Using Quantum ESPRESSO with PBE, runs for SiO2 (P6_322) at different values of biaxial strain in the (0001) plane are made until the minimum direct gap comes within 0.007 eV of 5.596 eV. Available settings for the runs: -1.2, 0, +1.2 and +2.4 %, and no others.

The search starts at +2.4 %, which gives 5.449 eV. With the starting run at the edge of the range and its value too low, all remaining candidates lie on one side. Result for 0 %: 5.537 eV. A straight line through the last two runs reaches the target near -1.6 %. The nearest available setting is -1.2 %, which gives 5.594 eV. This meets the tolerance. Search finished.